# The share of Sn replaced by Hf at which Si2GeSn3N8 (Pm) reaches a target formation energy

We ask at which share of Sn replaced by Hf the formation energy of Si2GeSn3N8 (Pm) reaches -0.6869 eV/atom within 0.0600 eV/atom, and answer this with PBE calculations in SIESTA 5.4.2. We compute this quantity only at 0, 33.3, 66.7 and 100 %.

The first run, at 100 %, gives -1.1705 eV/atom. The search starts at one end of the range, where the value turns out too low. The remaining settings all lie on one side, and the run with 66.7 % returns -0.8449 eV/atom. We continue in the same direction to 33.3 %, because the last step did not go far enough, and obtain -0.5206 eV/atom. The neighbouring settings 33.3 % and 66.7 % bracket the target of -0.6869 eV/atom, yet both results lie outside the tolerance. Setting 66.7 % comes closest at -0.8449 eV/atom. Linear interpolation between the two places the target near 50 %.